Setting the lattice parameter c of HfTiN2 (P4/mmm) through the share of N replaced by C

At which share of N replaced by C does the lattice parameter c of HfTiN2 (P4/mmm) reach 4.3753 Å, within 0.0030 Å? We answer this with PBEsol calculations in VASP. Runs are possible only at 0, 6.25, 12.5 and 25 %.

A first calculation at 12.5 % yields 4.3821 Å. The result exceeds the target. With one point the direction is unknown, so we try 25 %, which gives 4.4178 Å. The direction was wrong. At 6.25 %, on the other side, the result is 4.3746 Å. The result meets the target of 4.3753 Å within the tolerance. The search ends after three runs. For exactly 4.3753 Å, interpolation between runs gives a setting of about 6.83 %.